The pressure at which Ga2AsP (R3m) attains a prescribed band gap

The pressure is varied until the band gap of Ga2AsP (R3m) lies within 0.007 eV of 1.009 eV. The band gap is obtained with PBEsol in FLEUR. Before these calculations, the structures were relaxed with r2SCAN. Only the settings 0, 0.5, 1, 1.5 and 2 GPa are available for calculation.

A first calculation at 0 GPa gives 0.932 eV. A value that is too low at the end of the range leaves only one direction open. This was the case for the first run. The next run used 0.5 GPa. The calculation gave 0.973 eV. A linear estimate gives about 0.94 GPa. The nearest setting that can be used is 1 GPa. It gives 1.011 eV. This is within the tolerance. The search is complete.

All runs described above are collected in the following table in chronological order.

```
pressure (GPa),band gap (eV)
0,0.932
0.5,0.973
1,1.011
```